Searching crystals of three elements for a desired maximum zone-centre phonon frequency without LO shift

Among 11 crystals of three elements, we look for one with a maximum zone-centre phonon frequency without LO shift of 237.9 cm⁻¹, within 6.0 cm⁻¹, calculating the maximum zone-centre phonon frequency without LO shift with PET-OMAD-S in UPET 0.3.1 for one candidate at a time. The table below gives the mean atomic mass of each candidate, which is known beforehand.

| candidate | mean atomic mass (u) |
|---|---|
| HfPtGe2 (Pmn2_1) | 130 |
| MgCd2Te3 (P3m1) | 105 |
| CsYS2 (R-3m) | 71 |
| Ga2InAs3 (Imm2) | 80 |
| Ca4BiAs (I4mm) | 74 |
| AlAgAu (R3m) | 111 |
| Hf3Ge5Sn2 (R3m) | 114 |
| CaMg14Ta (P-6m2) | 35 |
| CaClF (P4/nmm) | 32 |
| HfTaC2 (Cm) | 96 |
| Mo2Si3Ge (Amm2) | 58 |

For crystals of three elements, earlier results indicate that the maximum zone-centre phonon frequency without LO shift is mostly lower where the mean atomic mass is higher. We rely on this when choosing candidates.

For CsYS2, the first candidate, we obtain 265.5 cm⁻¹.

Being above the target, this calls for a candidate with a higher mean atomic mass. Ga2InAs3, at 80 u, gives 251.9 cm⁻¹.

A linear estimate from the two latest results points to a mean atomic mass around 89 u, and HfTaC2 (96 u) is the nearest candidate still left. It gives 661.7 cm⁻¹.

Against expectation, the value for HfTaC2 moved away from the target, so the mean atomic mass is only part of the picture. We continue nonetheless. Being above the target, this calls for a candidate with a higher mean atomic mass. HfPtGe2, at 130 u, gives 234.6 cm⁻¹.

This is within the tolerance of the target value, so this crystal is the one we were looking for, found after four runs.